## Density of states near the Fermi level of TaGe2 (P6_222) as a function of thickness of a film with (0001) faces: locating a target value

Using VASP with PBEsol, a series of runs is made to locate the thickness of a film with (0001) faces at which the density of states near the Fermi level of TaGe2 (P6_222) matches 0.71 states/eV per atom to within 0.02 states/eV per atom. Runs may be carried out at 6.7, 9, 11.2 and 13.5 Å, and at no other settings.

A first calculation at 6.7 Å returns 0.94 states/eV per atom.

The first run was made at one end of the range of settings, and its value came out too high. Only settings on one side of it therefore remain, so 11.2 Å was run next, giving 0.71 states/eV per atom. That lies within tolerance of the target of 0.71 states/eV per atom, and the search stops after two runs.